Find the strain along [010] under uniaxial stress at which Fe5CoNiPt (P4/mmm) has a transverse strain of −0.291 %, within 0.060 %. The runs use MACE-MPA-0 in MACE. Runs are possible only at -1.6, -0.8, +0.8 and +1.6 %.

A first run at +1.6 % yields −0.587 %.

The value is too low. We know that a crystal that is stretched in one direction usually shrinks across it, so +0.8 % is the setting to try, and it yields −0.294 %.

This is within the tolerance, and the search stops here, after two runs.